For GeO2 (rutile), the share of Ge replaced by Se giving a lattice parameter a of 4.4519 Å, within 0.0040 Å, was sought. The runs used r2SCAN in the unnamed plane-wave code. Runs were available for 0, 6.25, 12.5 and 25 %, and only for these.

The first run, at 0 %, gave 4.4105 Å. The first run used a setting at one end of the range and gave a value that was too low. The search therefore moved to the only side left and tried 6.25 %, which gave 4.4305 Å. The straight line through the last two points crossed the target at about 12.9 %. At 12.5 %, the nearest setting, the result was 4.4535 Å. The result lay within the tolerance of the target, so no further runs were made.